Screening of crystals that contain sulfur for a target mean nearest-neighbour distance

The task was to find which of 12 crystals that contain sulfur has a mean nearest-neighbour distance of 2.1730 Å, within 0.0200 Å. The mean nearest-neighbour distance was calculated for one candidate at a time with vdW-DF-C09 in SIESTA 5.4.2.

Known values of the mean atomic mass for the candidates are tabulated below.

```json
[
  {"candidate": "MoSeS", "structure": "P6_3mc", "mean atomic mass (u)": 69},
  {"candidate": "WMoTeS3", "structure": "P2_1/m", "mean atomic mass (u)": 84},
  {"candidate": "Ag2PbS2", "structure": "P-3m1", "mean atomic mass (u)": 97},
  {"candidate": "Hf3SnSe5S3", "structure": "P3m1", "mean atomic mass (u)": 95},
  {"candidate": "Co5CuS8", "structure": "F-43m", "mean atomic mass (u)": 44},
  {"candidate": "PtSeS", "structure": "P-3m1", "mean atomic mass (u)": 102},
  {"candidate": "VWTe2S2", "structure": "P3m1", "mean atomic mass (u)": 92},
  {"candidate": "VMoS5", "structure": "I4mm", "mean atomic mass (u)": 44},
  {"candidate": "W2Se3S", "structure": "P3m1", "mean atomic mass (u)": 106},
  {"candidate": "GaSb3Te2Se3S", "structure": "Cm", "mean atomic mass (u)": 96},
  {"candidate": "Pt4Te2Se3S3", "structure": "Pm", "mean atomic mass (u)": 114},
  {"candidate": "NbMo3S8", "structure": "Pmm2", "mean atomic mass (u)": 53}
]
```

Earlier results for crystals that contain sulfur showed that those with a higher mean atomic mass mostly had a larger mean nearest-neighbour distance. This trend was used to choose the next candidate.

The first candidate was WMoTeS3, with a mean nearest-neighbour distance of 2.4631 Å. The value was above the target. Co5CuS8 followed, with a lower mean atomic mass of 44 u, and yielded 2.1852 Å. The result met the target of 2.1730 Å within the tolerance, so this was the crystal being sought.